This part of the data set asks at which share of Mg replaced by Cd the volume per atom of MgZnO2 (R3m) reaches 11.767 Å³, within 0.100 Å³. The answer comes from calculations with r2SCAN+D3(BJ)-ATM in the unnamed code. Within this data set, results can only be looked up at 0, 33.3, 66.7 and 100 %.

The search starts at 66.7 %, where the result is 13.065 Å³. Too high so far. A second point is needed to find the direction, and the run at 33.3 % gives 12.350 Å³.

A straight line through the last two runs reaches the target at about 6 %. The nearest available setting is 0 %, which gives 11.720 Å³. The result is within the tolerance, so the search stops here.